# Determination of the biaxial strain in the (001) plane required for a given density of CoNiPt (Imm2)

This section determines, by calculation with EAM in LAMMPS, the biaxial strain in the (001) plane that gives CoNiPt (Imm2) a density of 14.54 g/cm³ to within 0.03 g/cm³. At settings other than -2, -1, 0, +1 and +2 %, no runs could be done.

The calculation at 0 % serves as a starting point and gives 14.43 g/cm³. The current result is too low, and stretching a crystal usually lowers its density. This fixes the side on which the next setting is chosen. At -2 % the calculation gives 14.68 g/cm³. A straight line through the last two runs reaches the target at about -0.9 %. The nearest available setting is -1 %, which gives 14.56 g/cm³. The result therefore agrees with the target of 14.54 g/cm³ within the tolerance, and no further run is needed.